Which of 13 crystals of space group P312 has a formation energy of -2.08 eV/atom, within 0.10 eV/atom? The formation energy is calculated with r2SCAN in VASP, one candidate at a time.

For every candidate, earlier calculations provide the mean nearest-neighbour distance, listed below.

```
candidate      mean nearest-neighbour distance (Å)
SrBiAsS6                                    2.4697
SrGeTeSe6                                   2.6086
CaTiMoO6                                    1.9727
TaAl7Rh3W                                   2.6488
Ti6V3WSi6                                   2.5249
Ti6VW3Si6                                   2.5364
SrHf2Si6PbO18                               1.7248
SrGeTeS6                                    2.4645
Si3GeO8                                     1.6232
Al10WMo                                     2.7351
BaWMoO6                                     2.0325
TaPbAsO6                                    1.9420
SrGeTeO6                                    1.9799
```

For crystals of space group P312, earlier data suggest the mean nearest-neighbour distance and the formation energy mostly rise together: a larger mean nearest-neighbour distance usually means a higher formation energy. This steers the search. First up is SrGeTeS6, which gives -0.47 eV/atom. Above target. Next is TaPbAsO6, chosen for its smaller mean nearest-neighbour distance (1.9420 Å), and it gives -2.07 eV/atom. This crystal fits the target, and the search ends here.